This entry seeks the share of Ta replaced by V at which TaN (WC type) has a mean nearest-neighbour distance of 2.2187 Å. A deviation of 0.0090 Å is accepted. The runs use PBEsol in the unnamed plane-wave code. Only the settings 0, 33.3, 66.7 and 100 % are available for runs.

The search starts at 100 %. The value there is 2.0412 Å. The first setting tried was the outermost one available. The value it produced was too low. Only one direction is left open. The next run uses 33.3 % and returns 2.1546 Å.

The direction was right, the step too short. A run at 0 % goes further. The result is 2.2159 Å. The tolerance is met. The search is complete after three runs.